The question is at which biaxial strain in the (100) plane the volume per atom of Al2Ga2AsP3 (Pm) reaches 22.4 Å³, to within 0.1 Å³. Calculations with tblite at the GFN1-xTB level are used to answer it. Calculations are, however, available only at 0, +1.2, +2.4 and +3.6 %, so the answer must be drawn from these settings alone.

A first calculation at 0 % produces 22.0 Å³. +1.2 % is the setting taken next. The reasoning is straightforward: the value is at present too low, and stretching a crystal usually gives it more volume. At +1.2 % the calculation gives 22.4 Å³. As this is within the tolerance of the target, the search is complete, having required two runs in all.